The question is which biaxial strain in the (001) plane brings the strain normal to the plane of Ti2N (rutile) to -0.244 %, within 0.050 %. Calculations with PBE in SIESTA 5.4.2 answer it. The set of possible settings is limited to -1, -0.5, +0.5 and +1 %.

The search starts at -1 %. The result is 0.518 %.

The value so far is too high. It is known that a crystal that is stretched in a plane usually gets thinner across it. This points to +0.5 %. The run there gave -0.233 %. This matches the target within the tolerance. The search ends here.